In this part I wanted to find out at which biaxial strain in the (001) plane the volume per atom of Ta4C5 (I4/m) reaches 12.044 Å³, within 0.040 Å³. To answer this I ran calculations with SevenNet-l3i5 in SevenNet. The settings available to me were -2, -1, 0, +1 and +2 %, and no others.

The first calculation was at 0 %, and the result was 12.217 Å³. Because stretching a crystal usually gives it more volume, and my value was too high, I tried -2 % next and obtained 11.856 Å³. The straight line through the two most recent points meets the target at about -1.0 %, so I chose -1 % as the nearest possible setting. This gave 12.035 Å³. The result is within the tolerance, which ended the search after three runs.